### The volume per atom of crystals of three elements: a search for a given value

Of 13 crystals of three elements, the aim was to identify one with a volume per atom of 21.4 Å³, to within 1.0 Å³. The volume per atom was obtained with PBE in VASP, candidate by candidate. The search made use of the mean atomic mass, known for every candidate, as listed in the following table.

| candidate | mean atomic mass (u) |
|---|---|
| Cs2CdSi (P4/mmm) | 101.58 |
| ScTa3F (P4mm) | 121.36 |
| Nb2Si2O (Cmmm) | 51.60 |
| ScGaN (P4/mmm) | 42.90 |
| SrPrI (P4/nmm) | 118.48 |
| Li2Ge4N (P4/mmm) | 45.49 |
| Lu2SiF3 (I4/mmm) | 72.50 |
| CaGe4N (F-43m) | 57.43 |
| Al2BAs3 (R-3m) | 48.26 |
| MgBe3S4 (P-43m) | 22.45 |
| ZrTiSi4 (F222) | 41.91 |
| HfNbTe4 (P-6m2) | 130.30 |
| Na3AlO3 (P6mm) | 20.56 |

Previous results for crystals of three elements indicated that the mean atomic mass and the volume per atom mostly rose together, with a higher mean atomic mass usually meaning a larger volume per atom. This informed the selection. The first candidate was Li2Ge4N, whose volume per atom came out as 16.3 Å³. The result was too low. A candidate with a higher mean atomic mass was therefore chosen, CaGe4N at 57.43 u, and it gave 18.8 Å³. The last two results, joined by a straight line, pointed to a mean atomic mass of about 69.85 u. The nearest remaining candidate, Lu2SiF3 with 72.50 u, gave 21.2 Å³. The search therefore ended with this crystal, which came within the tolerance of the target.